### Biaxial strain in the (100) plane and the volume per atom of Ru2SnPb3O9 (P4/mmm)

The task is to find the biaxial strain in the (100) plane at which the volume per atom of Ru2SnPb3O9 (P4/mmm) reaches 12.953 Å³, within 0.030 Å³. PBEsol calculations in the unnamed plane-wave code provide the answer. We can run calculations only at -2, -1, 0, +1 and +2 %.

We start at +1 % and obtain 12.807 Å³. The current result is too low, and stretching a crystal usually gives it more volume. The search therefore tries +2 % next and obtains 12.968 Å³.

That meets the target of 12.953 Å³ within the tolerance, and the search stops. Interpolating the results gives about +1.91 % for exactly 12.953 Å³.